For SrTiO3 (cubic perovskite), we want the biaxial strain in the (111) plane that gives a volume per atom of 11.775 Å³ within 0.030 Å³. Calculations with PET-MAD-S 1.6 in UPET settle this. Keep in mind that runs can be done only at -1, 0, +1 and +2 %.

The search begins with a run at 0 %, which gives 11.919 Å³. The value so far is too high. Since stretching a crystal usually gives it more volume, the next run uses -1 %, which gives 11.755 Å³. This meets the target of 11.775 Å³ within the tolerance, so no further runs are needed. In total the search took two runs.